Calculations with PBEsol in VASP are used to find the biaxial strain in the (001) plane at which the mean nearest-neighbour distance of CeO2 (fluorite) comes to 2.354 Å, allowing a deviation of 0.001 Å. The available settings are restricted to 0, +0.75, +1.5 and +2.25 %, and no intermediate values can be computed.

A first calculation at 0 % yields 2.337 Å. The next run uses +1.5 % and gives 2.354 Å. This setting was chosen because the value so far was too low, and stretching a crystal usually moves its atoms apart. The deviation from the target is within the tolerance, and the search ends here.